Which of 12 crystals that contain hafnium has a maximum atomic spin moment of 0.79 μB, within 0.07 μB? The maximum atomic spin moment is calculated with PBE in VASP, one candidate at a time. For each candidate, the density of states near the Fermi level is known from earlier calculations:

| candidate | structure | DOS within 0.2 eV of the Fermi level (states/eV per atom) |
|---|---|---|
| HfCrN2 | P-3m1 | 0.3 |
| HfCrAlC | P6_3mc | 0.5 |
| HfMoSe4 | P4/mmm | 0.5 |
| Hf3CrC2N2 | P4mm | 0.2 |
| HfV2CN2 | P3m1 | 0.6 |
| ZrHfCr3N5 | Imm2 | 0.3 |
| Hf2Ta3CrSb2 | Pm | 0.8 |
| Hf2TiVN4 | Cmmm | 0.4 |
| Hf4CoCu | C2/m | 0.8 |
| HfRuPb2O6 | C2/m | 0.3 |
| HfCr2AlN4 | P2/m | 0.2 |
| ZrHfVO6 | P3m1 | 0.3 |

For crystals that contain hafnium, earlier results indicate that the maximum atomic spin moment is mostly smaller where the density of states near the Fermi level is higher. The choice of candidates follows this trend.

We start with HfRuPb2O6: 1.37 μB. The result exceeds the target. Moving to a higher density of states near the Fermi level, we take HfCrAlC (0.5 states/eV per atom), which gives 0.99 μB. The last two results, on a straight line, place the target near a density of states near the Fermi level of 0.6 states/eV per atom. We take HfV2CN2, the closest of the rest at 0.6 states/eV per atom, and obtain 0.84 μB. With this result the crystal in question is found, after three runs.